# Screening crystals of three elements for a chosen minimum direct gap

I looked for a crystal among 12 crystals of three elements whose minimum direct gap is 2.80 eV to within 0.10 eV, computing one at a time with rev-vdW-DF2 in CP2K 2026.2.

Each candidate's volume per atom, from earlier calculations:

\begin{tabular}{lrr}
\hline
candidate & structure & volume per atom (Å³) \\
\hline
Mg3ZnS4 & R-3m & 17.7 \\
GaCuS2 & I-42d & 19.1 \\
SnSeS & Cm & 25.1 \\
Zr3SnO8 & Amm2 & 11.6 \\
SrTiO3 & P4mm & 12.1 \\
Sc2GeTe4 & I-4m2 & 29.2 \\
Ge2SeS & Pmc2\_1 & 23.1 \\
NbCl3O & P-42\_1m & 23.1 \\
ZrHfO4 & I4\_1/a & 11.1 \\
CdGeP2 & I-42d & 23.2 \\
Sn5Se7S3 & Cm & 25.9 \\
TiSi2O6 & C222 & 15.8 \\
\hline
\end{tabular}

Earlier results for crystals of three elements show that a larger volume per atom mostly goes with a smaller minimum direct gap, which guides the choice here.

1. First up: Sc2GeTe4, giving 0.16 eV.
2. Fell short. Next, Mg3ZnS4, whose volume per atom is smaller at 17.7 Å³, gives 1.90 eV.
3. A linear estimate from the last two points gives a volume per atom of about 11.8 Å³. Zr3SnO8 (11.6 Å³) is nearest and gives 2.82 eV.

This crystal fits, so the search stops.